## A target substitution energy among lead-doped crystals

This section seeks, among 11 lead-doped crystals, one whose substitution energy is 0.423 eV within 0.100 eV. Each candidate is calculated in turn with MACE-MPA-0 in MACE 0.3.16. Values of the change in volume per atom, known from earlier calculations, are collected below for all candidates.

```
candidate    crystal structure                      defect  change in volume (%)
Al2Ga3InP6                Pmm2  Pb-doped, cell of 24 atoms                  3.43
Ga3In2As5                  R3m  Pb-doped, cell of 30 atoms                  0.97
Ba2TaBiO6                  R-3  Pb-doped, cell of 40 atoms                  0.49
TaNbMo2P4                 Amm2  Pb-doped, cell of 24 atoms                  3.89
AlMoB                     Cmcm  Pb-doped, cell of 30 atoms                  2.75
AlGa3In4N8                P3m1  Pb-doped, cell of 48 atoms                  0.78
Li2Mg                     Cmcm  Pb-doped, cell of 36 atoms                 -0.81
AlIn2Sb3                 I-4m2  Pb-doped, cell of 30 atoms                  2.19
InNi3Sn2                P6/mmm  Pb-doped, cell of 36 atoms                  0.61
Al2Ga3InSb6               P31m  Pb-doped, cell of 36 atoms                  1.71
PtIrMo6                   Pm-3  Pb-doped, cell of 32 atoms                  1.31
```

As earlier results for lead-doped crystals show, those with a larger change in volume per atom tend to have a higher substitution energy, which serves as a guide in choosing candidates.

1. Starting with Pb-doped Al2Ga3InSb6, the calculation gives 0.757 eV.
2. With the value too high, Pb-doped PtIrMo6 follows, having a smaller change in volume per atom of 1.31 %. It gives 2.516 eV.
3. The result for Pb-doped PtIrMo6 moved away from the target, against the rule of thumb, so change in volume per atom is not all that counts. The search continues. Next comes Pb-doped Li2Mg, chosen for its smaller change in volume per atom of -0.81 % because the last result was too high, and it yields -1.006 eV.
4. Linear estimation from the last two results gives a change in volume per atom of about 0.05 %. Of the remaining crystals, Pb-doped Ba2TaBiO6, at 0.49 %, lies nearest, and it yields 0.434 eV.

With this result inside the tolerance, the search among crystals ends after four runs.